## Search over biaxial strain in the (11-20) plane for a target in-plane stress of BN (wurtzite)

The biaxial strain in the (11-20) plane is sought at which the in-plane stress of BN (wurtzite) comes to −20.258 GPa, to within 2.000 GPa. Runs use PET-OMat-S with UPET. Calculations are available only at -2, -1, +1 and +2 %.

The first run, at −1 %, gives −10.342 GPa. The last result is too high. As more stretching needs more tensile stress, the next candidate is −2 %, whose run gives −21.601 GPa. This value is close enough to −20.258 GPa, so no further runs are needed. Total: two runs.